Strain normal to the plane of HfV2 (cubic Laves) as a function of biaxial strain in the (001) plane

The question addressed here is which biaxial strain in the (001) plane gives HfV2 (cubic Laves) a strain normal to the plane of −3.19 %, with a tolerance of 0.30 %. The answer is obtained from SevenNet-0 calculations in SevenNet 0.13.0. The set of admissible settings is restricted to -2, -1, +1 and +2 %.

The first run, at −2 %, gives 3.54 %. At this stage the result is too high. It is known that a crystal that is stretched in a plane usually gets thinner across it. The search therefore moves to −1 %, where the calculated value is 1.73 %. Fitting a straight line to the two most recent runs gives an estimate of about +1.7 %. The nearest setting that can be used is +2 %, where the result is −3.00 %. This result is within the tolerance, and the search ends after three runs.